### Following the film height of HfSnTe2Se2 (single layer) as the biaxial strain in its plane changes, up to the target value

We want the biaxial strain in its plane at which HfSnTe2Se2 (single layer) has a film height of 3.58 Å, give or take 0.01 Å. To find it we run PET-OMAD-S calculations with UPET. Now, runs can be done at 0, +1.2, +2.4 and +4.8 %, but not at any other setting.

Beginning at 0 %, the result is 3.66 Å.

The first run lay at the limit of the available settings, and its value is too high. Of the settings left, +2.4 % is taken next. The result is 3.58 Å.

So we have hit the target of 3.58 Å within the tolerance, and it took two runs in total.